To find the biaxial strain in the (11-20) plane giving CrFeO3 (R32) a density of 5.118 g/cm³ (tolerance 0.006 g/cm³), a series of PBE calculations was carried out in Quantum ESPRESSO. The settings open to calculation are limited to 0, +0.75, +1.5 and +2.25 %.

Starting at 0 %, the result is 5.204 g/cm³. At this stage the result is too high. It is known that stretching a crystal usually lowers its density, so the search moved to +0.75 %, which gave 5.163 g/cm³. A straight line through the last two runs reaches the target at about +1.57 %. The nearest available setting is +1.5 %, which gives 5.120 g/cm³. The result is within the tolerance, and no further runs are needed.